## Matching a desired elastic constant C11 among crystals that contain copper

Calculations with PBEsol in VASP, one candidate at a time, are used to find which of 12 crystals that contain copper has an elastic constant C11 of 94.6 GPa, allowing 8.0 GPa. Each candidate's volume per atom has been calculated before, and those values are collected below.

| candidate | volume per atom (Å³) |
|---|---|
| Al2Cu (P4/mmm) | 15.9 |
| NbCu (P4/mmm) | 14.6 |
| TiAl3Cu (P3m1) | 16.2 |
| Al3CuP2Te2 (P-4m2) | 23.5 |
| In2CuAg (P-6m2) | 18.7 |
| InCuAg2 (P4/mmm) | 16.4 |
| InCuPb2 (P4/mmm) | 24.0 |
| MgCuO2 (P-4m2) | 10.6 |
| ZnCu2GeSe4 (I-42m) | 21.5 |
| In2Cu (CdI2 type) | 20.1 |
| ZnCdCu2O4 (P4/mmm) | 10.4 |
| In2NiCu2Au (P3m1) | 15.1 |

In earlier calculations on crystals that contain copper, a larger volume per atom has mostly been accompanied by a lower elastic constant C11, which gives the search a sensible direction.

For ZnCdCu2O4, the first crystal tried, the result is 223.8 GPa. That is too high, so the next candidate should have a larger volume per atom: In2CuAg, with 18.7 Å³. It gives 87.2 GPa. This result is close enough to the target of 94.6 GPa, which makes this crystal the one sought.